Sought: which of 9 crystals of space group R32 that contain oxygen has a band gap of 1.7 eV, within 0.2 eV. The band gap is calculated with HSE06 in VASP 6.6.1, one candidate at a time. Relaxation of the structures was done earlier, with PBEsol, a different method.

The candidates, with their known mean atomic mass:

| candidate | mean atomic mass (u) |
|---|---|
| GaInO3 | 46.51 |
| LiTa2CuO6 | 52.84 |
| ZrPbBi2O6 | 81.24 |
| SrHfAl2O6 | 41.61 |
| ScAlO3 | 23.99 |
| YSc3B4O12 | 22.95 |
| YInO3 | 50.34 |
| ScInO3 | 41.55 |
| LuYO3 | 62.37 |

The choice was guided by earlier results for crystals of space group R32 that contain oxygen: where the mean atomic mass is higher, the band gap is mostly smaller.

The first candidate is GaInO3, with a band gap of 3.3 eV. Too high. Next comes LuYO3, whose mean atomic mass is higher (62.37 u). Result: 6.0 eV. Contrary to the rule of thumb, the value for LuYO3 lies further from the target. Evidently more than the mean atomic mass matters. The search proceeds. Since the last value exceeds the target, a candidate with a higher mean atomic mass is chosen. ZrPbBi2O6 (81.24 u) gives 1.8 eV. This crystal is the one sought, and the search ends.